Runs with PBE+D3(BJ) in GPAW are to find the pressure at which the effective hole mass of Sn2Se3S (P-3m1) is 0.55 mₑ, within 0.01 mₑ. The settings are limited to 0, 0.5, 1 and 1.5 GPa.

Beginning at 1.5 GPa: 0.49 mₑ. With the first run at an end of the range and its value too low, only one direction is left. Running 0.5 GPa gives 0.57 mₑ. Since the target falls between 0.5 GPa and 1.5 GPa, 1 GPa is tried. It gives 0.52 mₑ. No setting meets the target. The target of 0.55 mₑ lies between the results for 0.5 GPa and 1 GPa, but neither is within tolerance. Closest is 0.5 GPa, with 0.57 mₑ. A straight line between the two results reaches the target at about 0.70 GPa.